**Searching films with (110) faces that contain tantalum for a chosen work function**

We search 10 films with (110) faces that contain tantalum for a work function of 4.713 eV, within 0.020 eV. Candidates are calculated one by one with PBE in GPAW. Each candidate's mean nearest-neighbour distance, taken from earlier calculations:

| candidate | crystal structure | film | mean nearest-neighbour distance (Å) |
|---|---|---|---|
| TiTaRu2(110) | P4/mmm | 8.8 Å | 2.637 |
| TaWMo2(110) | Heusler | 6.8 Å | 2.708 |
| TaNbGa6(110) | Cmme | 4.6 Å | 2.597 |
| Ta2V3B5(110) | – | 8 Å, Ta at the surface | 2.139 |
| Ta(110) | bcc | 13.9 Å | 2.820 |
| TiTaRe2(110) | Heusler | 6.7 Å | 2.690 |
| ZrTaC2(110) | P4/mmm | 9.2 Å | 2.214 |
| Ta2CoMo(110) | Heusler | 6.7 Å | 2.653 |
| Ta2Al3Ru5(110) | – | 11 Å, Ta at the surface | 2.595 |
| TaV4(110) | C2/m | 8.1 Å | 2.443 |

In films with (110) faces that contain tantalum, a larger mean nearest-neighbour distance tends to come with a larger work function. Earlier results show this, and it steers the next pick.

TaNbGa6(110) is tried first. Its work function is 4.218 eV.

Since the value is too low, the next candidate has a larger mean nearest-neighbour distance. That is Ta(110), with 2.820 Å. Its result is 4.719 eV.

The target was 4.713 eV, and this crystal meets it. We stop after two runs.